This workflow searches for the biaxial strain in the (0001) plane that brings the volume per atom of Al3Ga5Se8 (P3m1) to 23.84 Å³ (tolerance 0.07 Å³). Each run is an r2SCAN+D3(BJ) calculation in GPAW 26.7.0. Only the settings -2, -1, 0, +1 and +2 % are available for runs in this workflow.

Starting at 0 % gives a value of 24.59 Å³.
Because stretching a crystal usually gives it more volume and the current value is too high, the workflow selects -1 % as the next setting. It returns 24.23 Å³.
A straight line through the last two runs reaches the target at about -2.1 %. The nearest available setting is -2 %, which gives 23.87 Å³.
The result is close enough to 23.84 Å³, and the search stops here after three runs.